The question: which of 9 crystals of space group F-43m has a density of 5.05 g/cm³, within 0.30 g/cm³? The density is calculated with PBEsol in GPAW, for one candidate at a time. The mean atomic mass of each candidate is known in advance. Here it is.

```
candidate   mean atomic mass (u)
SrCaScReO6                  45.5
LiNiRhBi                    94.4
Li2AuSb                     83.2
CsKMnH6                     25.9
TiAgPdSi                    72.6
MnAgPtGe                   107.6
KAl2Ga                      40.7
BaCaMgTeO6                  42.5
CaMgAgN                     46.6
```

We use a rule from earlier results for crystals of space group F-43m. A higher mean atomic mass usually comes with a higher density. This guides the choice.

We begin with SrCaScReO6. It gives 6.06 g/cm³. This is above the target. Next comes BaCaMgTeO6, whose mean atomic mass is lower: 42.5 u. It gives 5.60 g/cm³. Too high. The next candidate should have a lower mean atomic mass. We take KAl2Ga (40.7 u), which gives 3.17 g/cm³. The search ends here without a match. The results so far and the rule behind the search suggest that the wanted crystal should have a mean atomic mass between 40.7 u and 42.5 u. None of the untried candidates falls in that range. The closest result was that of BaCaMgTeO6, at 5.60 g/cm³.